Finding the biaxial strain in the (0001) plane at which Hf4Al2CN (P-3m1) reaches a target volume per atom

Calculations with PET-OMat-S in UPET 0.3.1 are used to find the biaxial strain in the (0001) plane at which the volume per atom of Hf4Al2CN (P-3m1) equals 15.741 Å³ within 0.030 Å³. Runs are restricted to -2.4, -1.6, -0.8 and 0 %, and the search is confined to these settings.

Starting at 0 %, the result is 16.278 Å³.

It is known that stretching a crystal usually gives it more volume. Because the current value is too high, the next run used -0.8 % and obtained 16.110 Å³.

By a straight line through the last two runs, the target lies at about -2.56 %. Taking the nearest setting, -2.4 %, the result is 15.746 Å³.

Since the result is within the tolerance, the search ends.